Search for a target density among crystals that contain lead

I look among 17 crystals that contain lead for one with a density of 5.391 g/cm³, to within 0.200 g/cm³. Each candidate is calculated in turn with SevenNet-l3i5 in SevenNet 0.13.0.

The mean atomic mass of each candidate, known before the search:

```
candidate             structure  mean atomic mass (u)
PbBiO3         cubic perovskite                 92.84
SrHf2PbO6                  Amm2                 74.78
TaReSi2Pb2                 C2/m                139.62
CaSn2PbO6                  Amm2                 58.07
FePb2TeO6                 Fm-3m                 69.38
ZrFePb2O6                 Fm-3m                 65.75
Pb4SeS3                    Pmmm                125.49
HfTiPb2O6                   R3m                 73.68
TiVPb2O6                 P4/mmm                 60.92
ZrHfPb2O6                  I4/m                 78.01
ScPb2BiO6                 Fm-3m                 76.43
Ca2PbO4                  I4/mmm                 50.19
AuPb4                     Fd-3m                205.15
Li2Nb2PbO7               I4/mmm                 43.24
Cd4PbTe5                   C2/m                129.48
PbSeS                    P4/mbm                106.08
ZrHfTi2Pb4O12              I4mm                 69.31
```

I go by a trend from earlier results for crystals that contain lead: the ones with a higher mean atomic mass mostly also have a higher density.

For Cd4PbTe5, the first candidate, the density is 7.165 g/cm³.

That is above the target. I move to a lower mean atomic mass and take PbBiO3 (92.84 u), which gives 9.242 g/cm³.

PbBiO3 does not follow the guide: its result is further off. So mean atomic mass is not the only thing that matters, and I continue. Since the value is too high, I pick Ca2PbO4, whose mean atomic mass is lower at 50.19 u. Result: 5.338 g/cm³.

Ca2PbO4 meets the target with 5.338 g/cm³, after three runs.